This entry searches 8 crystals that contain gallium for one with a density of 11.298 g/cm³, within 0.200 g/cm³. Candidates are calculated one by one with PBE in CP2K 2026.2.

The table lists the mean atomic mass of all candidates, known beforehand.

| candidate | mean atomic mass (u) |
|---|---|
| GaAuBi2 (P4/mmm) | 171.16 |
| CaGaSi3 (Fmm2) | 38.81 |
| AlGaHg2O4 (P-3m1) | 70.24 |
| GaSb (zinc blende) | 95.74 |
| AlGa2N3 (P3m1) | 34.74 |
| GaGeBiS4 (I-4m2) | 68.51 |
| Al2Ga2Sb3As (Cm) | 79.20 |
| VGaSb4Se10 (Cm) | 87.34 |

For crystals that contain gallium, mean atomic mass and density mostly rise together: a higher mean atomic mass, a higher density. This guides which candidate comes next. The search starts with AlGa2N3. The result is 5.023 g/cm³. Below the target. A higher mean atomic mass is needed, so GaAuBi2 comes next, with 171.16 u. Its result is 11.190 g/cm³. This is the one that was looked for, with the target of 11.298 g/cm³ met.